Below, 10 crystals that contain magnesium are examined one at a time until one has a static permittivity within 0.1 of 8.2. Each static permittivity is calculated with PBE+D3(BJ) in VASP. We already have the band gap of every candidate from earlier calculations. These values are:

| candidate | band gap (eV) |
|---|---|
| Mg4I3Br5 (Cm) | 3.661 |
| MgZnH4O4 (C2/m) | 3.028 |
| Mg2CdCl6 (C2/m) | 4.173 |
| MgF2 (CdI2 type) | 6.796 |
| MgZnBr4 (P2/m) | 3.300 |
| Mg3PbO4 (I4mm) | 2.649 |
| MgSn2PbO4 (I4mm) | 1.691 |
| MgSnO2 (I4mm) | 1.882 |
| MgSiN2 (R3m) | 1.588 |
| MgCdH4O4 (C2/m) | 2.445 |

The choice is guided by what earlier results show for crystals that contain magnesium: where the band gap is larger, the static permittivity is mostly lower.

The first candidate is Mg4I3Br5, whose static permittivity comes out at 6.7. The value lies below the target. The next candidate, Mg3PbO4, has a smaller band gap of 2.649 eV and yields 8.2. This crystal is the one the search was for. It took two runs to find it.